### Tuning the band gap of YAl3O6 (R3) by share of Al replaced by Sc

Target: band gap of YAl3O6 (R3) equal to 4.369 eV, within 0.010 eV. The share of Al replaced by Sc needed is found from LDA calculations in the unnamed plane-wave code. The available settings are limited to 0, 33.3, 66.7 and 100 %.

A first run at 100 % gives 4.346 eV. With the first value too low and the first setting already at the edge of the range, all remaining candidates lie on one side. The run at 33.3 % followed, giving 4.506 eV. The target lies between the results at 33.3 % and 100 %, so 66.7 % is taken next. It gives 4.409 eV. The results for the neighbouring settings 66.7 % and 100 % enclose the target of 4.369 eV, but neither lies within the tolerance, so no suitable setting was found. The nearer of the two is 100 %, which gave 4.346 eV. Interpolating linearly, the target is reached at about 88 %.